**Matching a required band gap within a set of crystals of space group C2/m**

Using Quantum ESPRESSO at the PBE level, I search 9 crystals of space group C2/m for a band gap of 2.348 eV, with a tolerance of 0.200 eV, calculating one candidate at a time. All structures were relaxed with PBEsol prior to the calculations reported here. Below, the candidates are listed with their mean atomic mass, which is already known.

```
candidate	mean atomic mass (u)
LiZr2SbO6	40.71
Li5SbO5	21.50
W2Mo3	131.11
Al2O3	20.39
MgCd6O7	57.91
Ti3NbO8	30.37
Mg3CdH2F6	25.11
LaTaSn2O6	65.33
NiCu7	62.94
```

For crystals of space group C2/m, earlier results indicate that the band gap is mostly smaller where the mean atomic mass is higher. This guides my choice. For the first candidate, Al2O3, the calculation gives 4.663 eV. Since the value is too high, the next candidate should have a higher mean atomic mass. I take MgCd6O7 (57.91 u), which yields 0.000 eV. Following a straight line through the last two results, the target should lie near a mean atomic mass of 39.02 u. The closest remaining candidate, LiZr2SbO6 at 40.71 u, gives 2.402 eV. I therefore take this crystal as the one I was looking for, since its result meets the target within the tolerance. In total I made three runs.